We want to find the biaxial strain in the (001) plane at which Pb5Te4S (I4/mmm) attains a band gap of 0.458 eV, to within 0.010 eV. This is done with a series of calculations using PBE in SIESTA. A run is possible at each of -1.5, -0.75, 0, +0.75 and +1.5 %, and these are the only settings we can use.

The search opens with a run at 0 %, and the result is 0.543 eV. So far the value is above the target. To learn which way to go, we make a second run at +0.75 %, and it returns 0.586 eV. If the last two results are joined by a straight line, the target falls at about −1.48 %. The closest setting on offer is −1.5 %, which gives 0.431 eV. The target lies between the results at −1.5 % and 0 %, so the next run is at −0.75 %, between the two. It gives 0.491 eV. Although the target of 0.458 eV lies between the results for −1.5 % and −0.75 %, which are neighbours among the available settings, neither result is within the tolerance, so no setting meets the requirement. The nearest is −1.5 %, giving 0.431 eV. Interpolating linearly between the two suggests that the target would be reached at roughly −1.16 %.